We searched 13 crystals that contain selenium for an effective hole mass of 0.13 mₑ (within 0.03 mₑ). The effective hole mass of each candidate was computed in turn with PBE+D3(BJ) in VASP 6.6.1. Each candidate's minimum direct gap is already available from earlier calculations, and we list these values here.

| candidate | structure | minimum direct gap (eV) |
|---|---|---|
| W4SeS7 | P3m1 | 1.4 |
| In4SeS3 | P1 | 1.4 |
| BiSbTeSe2 | R-3m | 0.3 |
| PtSn3Se3S5 | Pm | 0.7 |
| Ga8Te3Se3S2 | Pm | 0.5 |
| Sb4Se3S3 | P2_1/m | 0.9 |
| AlAuSe2 | Pmn2_1 | 0.4 |
| In2SeS | P6_3mc | 0.6 |
| W2TeSe3 | Pmc2_1 | 1.0 |
| ZrHf2SeS5 | P3m1 | 1.0 |
| NbReSe2S2 | Cm | 1.2 |
| Hf3Se5S | Cm | 0.7 |
| NbAuSe2O7 | Cmcm | 0.8 |

Earlier work on crystals that contain selenium shows that their minimum direct gap and effective hole mass mostly rise together: a larger minimum direct gap tends to mean a larger effective hole mass. This informs our choice. For Sb4Se3S3, the first candidate, we obtain 0.50 mₑ. The value lies above the target, so we move to PtSn3Se3S5, whose smaller minimum direct gap of 0.7 eV should help. It gives 0.57 mₑ. PtSn3Se3S5 does not follow the rule of thumb: its result lies further from the target, so the minimum direct gap is not the whole story. The search continues. Since the value is too high, the next candidate should have a smaller minimum direct gap. We chose AlAuSe2, with 0.4 eV, and found 0.25 mₑ. Drawing a straight line through the last two points, we expect the target at a minimum direct gap of roughly 0.3 eV. BiSbTeSe2, at 0.3 eV, is the nearest of those remaining and gives 0.14 mₑ. This meets the target of 0.13 mₑ within the tolerance, so the search ends with this crystal.